## TaCrO4 (Cmmm): the biaxial strain in the (001) plane required for a specified density

The question addressed here was at which biaxial strain in the (001) plane the density of TaCrO4 (Cmmm) would equal 7.29 g/cm³ to within 0.01 g/cm³. It was answered with MACE-MPA-0 calculations in MACE 0.3.16. The grid of settings comprised -3, -2, -1 and 0 % only.

A first calculation was made at −3 % and gave 7.59 g/cm³. The run so far had given a value that was too high. The next setting, −2 %, was taken on the side indicated because stretching a crystal usually lowers its density. It yielded 7.49 g/cm³. A linear estimate from the last two runs placed the target near 0.0 %, so the next run was made at 0 %, the closest available setting. It gave 7.29 g/cm³. With this result inside the tolerance, the search ended.